The density of EuNb2O6 (P4/mmm) as a function of strain along [001] under uniaxial stress

For EuNb2O6 (P4/mmm) I wanted the strain along [001] under uniaxial stress at which the density reaches 5.61 g/cm³, within 0.01 g/cm³. I searched for it with SevenNet-0 calculations in SevenNet 0.13.0. The settings are limited to -2, -1, 0, +1 and +2 %, so any run has to use one of them.

At +1 %, the first run gave 5.59 g/cm³. The current value is too low. Stretching a crystal usually lowers its density, so I chose 0 % as the next setting. It gave 5.61 g/cm³. Since this lies within the tolerance, no further runs were needed. The search took two runs in total.